Sought is a crystal among 10 crystals that contain germanium whose minimum direct gap is 1.629 eV (within 0.100 eV). Candidates are calculated one after the other with PBEsol, using GPAW with local orbitals.

The mean atomic mass is already known for each candidate and is listed below.

| candidate | mean atomic mass (u) |
|---|---|
| Si2GePbO8 (C2/m) | 38.7 |
| Si5Ge6Sn (Pmm2) | 57.9 |
| Ge2SnO6 (C222) | 40.0 |
| MgGeO3 (R-3) | 29.0 |
| Si5GeN8 (Pm) | 23.2 |
| Si11Ge (P3m1) | 31.8 |
| HfSi2GeO8 (C2/m) | 36.3 |
| HfSi2Ge4SnO16 (C2/m) | 37.5 |
| GeTeO4 (Cmmm) | 44.0 |
| GeSnTe2 (Cm) | 111.6 |

Among crystals that contain germanium, a higher mean atomic mass has mostly been found together with a smaller minimum direct gap in earlier results. The choice of the next candidate was guided by this.

The first candidate is Si5Ge6Sn, for which 0.266 eV is obtained. Since the value is too low, a lower mean atomic mass is looked for. HfSi2GeO8 (36.3 u) is chosen and gives 3.052 eV. Following a straight line through the last two results, a mean atomic mass of about 47.3 u should fit. GeTeO4, with 44.0 u, is the nearest remaining and gives 1.573 eV. The search is complete at this point. The crystal sought is this one, found after three runs.